Which of 9 crystals of space group Pmn2_1 that contain germanium comes to a transverse speed of sound of 2.33 km/s, give or take 0.03 km/s? To find out, MACE-MPA-0 calculations in MACE 0.3.16 are run for one candidate at a time. Already known for all of them, the mean atomic mass is shown in the following table.

```
candidate,mean atomic mass (u)
TiNiSiGe,52
NiPtSiGe,89
PdPtSiGe,101
CoPtGe2,100
Ti2SiGe,49
Pt2SiGe,123
CoPtSiGe,89
AgIrGe2,111
Ti2CoAuGe2,83
```

The choice is guided by earlier results for crystals of space group Pmn2_1 that contain germanium, in which the transverse speed of sound mostly falls as the mean atomic mass rises.

The search opens with TiNiSiGe, for which the result is 2.79 km/s.

The value is too high, which points to a higher mean atomic mass. The next choice, Ti2CoAuGe2 at 83 u, yields 2.64 km/s.

That is too high, so a crystal with a higher mean atomic mass is chosen next: CoPtGe2, whose mean atomic mass is 100 u. It gives 2.33 km/s.

The answer is therefore CoPtGe2, with 2.33 km/s, found in three runs.